**Finding the strain along [11-20] under uniaxial stress that gives BaTiO3 (R3m) the wanted volume per atom**

This entry searches for the strain along [11-20] under uniaxial stress at which the volume per atom of BaTiO3 (R3m) is 13.43 Å³, allowing 0.01 Å³. optB88-vdW calculations in CP2K supply the values. Runs are possible only at the following settings: 0, +0.75, +1.5 and +2.25 %.

First run: at 0 %, the value is 13.27 Å³. So far the result is too low. It is known that stretching a crystal usually gives it more volume. That points to +0.75 % as the next setting, and it gives 13.30 Å³. The value changed the right way but not enough, so I go on to +1.5 %, which gives 13.36 Å³. A linear estimate from the last two points puts the target near +2.38 %. I run at +2.25 %, the closest setting, and get 13.44 Å³. This meets the target of 13.43 Å³ within the tolerance, which ends the search.